## A search through crystals of 5 elements for a wanted value of minimum direct gap

We look for a crystal with a minimum direct gap of 4.1 eV, give or take 0.1 eV, among 11 crystals of 5 elements. The calculations use r2SCAN in VASP and are done for one candidate at a time. We start from known values. The mean nearest-neighbour distance of each candidate has been calculated before, and the table shows the results.

```
candidate,structure,mean nearest-neighbour distance (Å)
RbKInAgCl6,F-43m,2.77
NaGaHg2Se3S,Cm,2.46
Zn2Ge2SbAsP2,P1,2.40
BaSrZrTiO6,P4mm,2.16
KLaMgMoO6,F-43m,2.10
In2CuAgTe2Se2,C2,2.56
BaSrScNbO6,R3,2.15
Rb2CdSeSO6,R-3m,1.94
Ba4Y2ScSbSe10,Cm,2.87
AlGa3InAs4P,Cm,2.44
SrHfSnPbO6,Pmmm,2.21
```

Since earlier results for crystals of 5 elements show the minimum direct gap mostly falling as the mean nearest-neighbour distance rises, we choose candidates with this in mind.

The first candidate is BaSrZrTiO6, and its minimum direct gap comes out as 2.6 eV.

Since the value is too low, we look for a smaller mean nearest-neighbour distance. Rb2CdSeSO6, at 1.94 Å, gives 4.1 eV.

That matches the target of 4.1 eV, and the search is complete.